We want to find the biaxial strain in the (010) plane at which Nb2Al3CuRu4 (Amm2) has a strain normal to the plane of 1.140 %, give or take 0.100 %. The runs use PBEsol in VASP 6.6.1. You can choose from -1.6, -0.8, +0.8 and +1.6 %. Other settings cannot be run.

To begin, we calculate at -0.8 %. The result is 0.726 %. The current result is too low. It is known that a crystal that is stretched in a plane usually gets thinner across it, so the search continues with -1.6 %. This gives 1.452 %. Neither -1.6 % nor -0.8 % gives a result within the tolerance, although the target 1.140 % lies between them and no setting sits in between. We report -1.6 % as the closest, with 1.452 %. Drawing a straight line between the two results suggests the target would be reached near -1.26 %.